The question was which of 14 crystals that contain aluminium has an effective hole mass of 0.47 mₑ, within 0.01 mₑ. The effective hole mass had to be calculated with PBEsol+D3(BJ) in GPAW for one candidate at a time. All structures had first been relaxed with r2SCAN, and the calculations were made on those.

The table below lists the minimum direct gap of each candidate, as known from earlier calculations.

| candidate | minimum direct gap (eV) |
|---|---|
| Al4Sb2AsP (Pm) | 0.389 |
| Li2AlInTe4 (I-4) | 1.814 |
| Al5SbAs4 (Imm2) | 0.836 |
| AlGa5N6 (R3) | 2.328 |
| Al2Ga6AsP7 (P3m1) | 1.280 |
| AlGa2In3P6 (Cm) | 0.929 |
| AlGa2P3 (Cm) | 1.482 |
| Al2SeS2 (Imm2) | 1.129 |
| InAlSb2 (P3m1) | 0.316 |
| AlInAg2Te4 (I-4) | 0.536 |
| AlInCu2Te4 (I-4) | 0.458 |
| Al6SbAsP4 (C222) | 1.066 |
| Al2SbAs (Pmn2_1) | 0.881 |
| Al2In6AsP7 (P3m1) | 0.882 |

In earlier results for crystals that contain aluminium, the minimum direct gaps and effective hole masses mostly rise together, a larger minimum direct gap going with a larger effective hole mass. I used this when choosing among the candidates.

I began with AlGa2In3P6, whose effective hole mass came out as 0.19 mₑ. That is too low, so I took a crystal with a larger minimum direct gap next: Li2AlInTe4, with a minimum direct gap of 1.814 eV. It gave 0.43 mₑ. As the value was too low, I moved to AlGa5N6, whose minimum direct gap of 2.328 eV is larger. It gave 0.47 mₑ. The search can stop here, as this crystal matches the target value, 0.47 mₑ.